Goal: find, among 10 crystals that contain silicon, a crystal whose band gap is within 0.20 eV of 4.52 eV. The band gap of each candidate is calculated separately with PBE0 in VASP 6.6.1. The structures had been relaxed with PBEsol before these calculations. The mean atomic mass of each candidate is known in advance:

| candidate | structure | mean atomic mass (u) |
|---|---|---|
| Mg2SiSnSb4 | I-4 | 85.31 |
| SiC | wurtzite | 20.05 |
| Ti4PdPt3Si4 | P-43m | 82.96 |
| Li2Al2SiGe | P-4m2 | 28.09 |
| Si3Ge3N8 | P-6 | 29.59 |
| Hf2TiSiO8 | Cmm2 | 46.74 |
| Ge2SiN4 | Pm | 32.77 |
| SiSn | Imm2 | 73.40 |
| NaLiSi4N6 | Cm | 18.86 |
| Sc2SiGeO7 | C2/m | 27.51 |

For crystals that contain silicon, earlier results indicate that the band gap is mostly smaller where the mean atomic mass is higher. The choice of candidates follows this trend.

We start with Mg2SiSnSb4: 1.92 eV. Since the value is below the target, the next candidate has a lower mean atomic mass: Hf2TiSiO8 at 46.74 u, giving 4.50 eV. The target of 4.52 eV is reached with Hf2TiSiO8, at 4.50 eV, after two runs.